**Finding the pressure that gives HgPI2N (Amm2) a chosen band gap**

What pressure brings the band gap of HgPI2N (Amm2) to 0.75 eV? We accept anything within 0.02 eV and find it with rev-vdW-DF2 calculations in VASP. The list of possible settings is short: 0, 1, 2, 3 and 4 GPa. Nothing outside that list can be run.

At 0 GPa, our first calculation comes out at 0.99 eV.

Starting at the edge of the available settings gave a value above what we want. Nothing lies past that edge, so the search can only continue inward, with 2 GPa. That run gives 0.76 eV. That is within the tolerance, and the search stops after two runs.